Finding a crystal with a set density of states near the Fermi level among crystals of three elements

This part of the report searches 14 crystals of three elements for one with a density of states near the Fermi level of 0.53 states/eV per atom, within 0.05 states/eV per atom, and the density of states near the Fermi level of each candidate is calculated in turn with LDA+U in VASP 6.6.1. Before these calculations, the structures of the crystals had been relaxed with a different method, PBEsol.

For each candidate, the mean atomic mass is already known, as shown in the table below.

| candidate | mean atomic mass (u) |
|---|---|
| LiMoO2 (R-3m) | 33.72 |
| Pd3TeO6 (R3) | 54.29 |
| DyMn2Si2 (I4/mmm) | 65.71 |
| Ca2CuO3 (Immm) | 31.95 |
| LiWO2 (R-3m) | 55.69 |
| InCuO2 (P3m1) | 52.59 |
| LiTiO2 (R-3m) | 21.70 |
| DyNiSb (half-Heusler) | 114.32 |
| GdYGe2 (Amm2) | 97.85 |
| GaCuO2 (P3m1) | 41.32 |
| VAsF (Cmmm) | 48.29 |
| Sr2IrO4 (I4/mmm) | 61.64 |
| Ba2CuO3 (Immm) | 64.37 |
| TiTaO4 (Cmmm) | 48.80 |

For crystals of three elements, earlier results indicate that a higher mean atomic mass usually goes together with a higher density of states near the Fermi level. This helped in deciding which candidate to try.

The search begins with Pd3TeO6, for which the calculation gives 0.42 states/eV per atom. This is too low, so the next candidate should have a higher mean atomic mass: LiWO2, with a mean atomic mass of 55.69 u, which gives 0.21 states/eV per atom. The value for LiWO2 moved away from the target instead of toward it, so the mean atomic mass is not the whole story, and further candidates were tried. Because the last result is too low, DyMn2Si2 was taken next, as its mean atomic mass of 65.71 u is higher, and the calculation gives 1.42 states/eV per atom. A linear estimate from the last two results places the target near a mean atomic mass of 58.34 u. Among the candidates left, Sr2IrO4 is closest at 61.64 u, and its result is 0.51 states/eV per atom. As this falls within the allowed deviation from 0.53 states/eV per atom, this crystal is the one that was sought, and the search stopped here.